The task is to find the biaxial strain in the (100) plane at which Bi2Sb4Te7Se2 (Cm) has a volume per atom of 29.996 Å³, within 0.100 Å³. Each trial is a PBE+D3(BJ) calculation in the unnamed code. It should be borne in mind that the computations are limited to -3, -1.5, 0, +1.5 and +3 %.

Starting at −1.5 %, the result is 30.383 Å³. Our value is too high at this stage. Since stretching a crystal usually gives it more volume, the next setting to try is −3 %, and it gives 29.741 Å³. Between −3 % and −1.5 % there are no further settings, and although their results straddle 29.996 Å³, neither is close enough. We report −3 % as the closest, at 29.741 Å³. Drawing a straight line between the two results, the target would be met at about −2.4 %.